## Screening crystals that contain lutetium by band gap

Goal: among 9 crystals that contain lutetium, find one with a band gap of 4.655 eV, within 0.090 eV. Band gap is calculated one candidate at a time with MS2 in VASP 6.6.1. These calculations start from structures relaxed with PBE.

Candidates with their known mean atomic mass:

```
candidate    structure  mean atomic mass (u)
LuYO3         P6_3/mmc                    62
LaLuAl2O6          R32                    46
LuAlO3             R32                    50
LuNi2Si2        I4/mmm                    70
La2LuYO6            Pm                    64
La2LuAlO6       P4/mmm                    58
LaLuNb2O8           C2                    52
Lu4Al3GaO12         R3                    52
Lu4AlGa3O12         R3                    56
```

Guide for the selection: in earlier results for crystals that contain lutetium, mean atomic masses and band gaps mostly move in opposite directions.

First candidate: La2LuAlO6. Band gap: 2.448 eV. Result too low. Next candidate LaLuAl2O6, mean atomic mass 46 u, lower than before. Result 5.279 eV. Line through the last two results: mean atomic mass ≈ 49 u. Nearest candidate left is LuAlO3 at 50 u. It gives 4.631 eV. Match found after three runs: this is the crystal that was sought.